### Setting the pressure to match a wanted density for Na3Y3Se5S (Cm)

Goal of this workflow: a density of 4.415 g/cm³ (within 0.020 g/cm³) for Na3Y3Se5S (Cm), reached by adjusting the pressure. Each run is a PBEsol calculation in the unnamed code. The set of settings that can be run is fixed to 0, 1, 2 and 4 GPa.

To begin, we calculate at 0 GPa. The result is 4.317 g/cm³. The current result is too low. It is known that pressure raises the density, so the search continues with 1 GPa. This gives 4.417 g/cm³. Since the value is within the tolerance, the workflow stops at this point.